Given 12 crystals that contain phosphorus, we look for one whose minimum direct gap equals 0.813 eV within 0.070 eV, calculating candidates one by one with LDA in VASP. The mean atomic mass is already known for each candidate:

```
candidate	structure	mean atomic mass (u)
Al6As5P	P3m1	47
Ba2SbPO6	Fm-3m	52
AlGa3SbP3	Pmm2	56
Al2GaP3	P3m1	36
Al2In3AsP4	R3m	60
MgCdPI	P3m1	74
Ga3As2P	I-4m2	65
AlIn4As2P3	R3m	73
Al2GaAsP2	Imm2	43
Ga5As4P	I-4	68
NaCdP	P6_3mc	55
GaInAsP	Pm	73
```

The choice is guided by a trend seen in earlier results for crystals that contain phosphorus: a higher mean atomic mass mostly comes with a smaller minimum direct gap.

The first run concerns Al6As5P and gives 1.986 eV.

This result is too high. A crystal with a higher mean atomic mass is tried next. That is Ga5As4P, with a mean atomic mass of 68 u. It gives 0.783 eV.

The result meets the target of 0.813 eV, so this is the crystal that was looked for.